## Finding a crystal with a set density among crystals that contain molybdenum

This brief looks among 14 crystals that contain molybdenum for one with a density of 7.358 g/cm³, with a tolerance of 0.070 g/cm³. Runs use r2SCAN+D3(BJ) in VASP, one candidate at a time.

The mean atomic mass is already known for each candidate, as listed below.

| candidate | mean atomic mass (u) |
|---|---|
| NbMo3Se3S5 (P3m1) | 65 |
| WMo3SeS7 (Cm) | 65 |
| TiMoS4 (Cm) | 45 |
| WMo3S8 (Pmm2) | 61 |
| Mo2SeS3 (P-3m1) | 61 |
| W3MoS8 (Imm2) | 75 |
| Mo4Se7S (R3m) | 81 |
| W2Mo2TeSe3S4 (Pm) | 88 |
| NbWMo2S8 (Pmm2) | 60 |
| WMoS4 (P-6m2) | 68 |
| TiMoSe4 (P-6m2) | 77 |
| Mo2TeSe3 (Imm2) | 93 |
| W3MoTe2Se3S3 (Pm) | 103 |
| MoTeSe (R3m) | 101 |

Among crystals that contain molybdenum, a higher mean atomic mass has mostly gone with a higher density in earlier results. This guides which candidate I try next.

The first candidate is Mo2TeSe3, and its density comes out as 7.088 g/cm³. The result is below the target. Next is MoTeSe, whose mean atomic mass is higher at 101 u. It gives 7.357 g/cm³. It matches the target of 7.358 g/cm³, and I stop after two runs.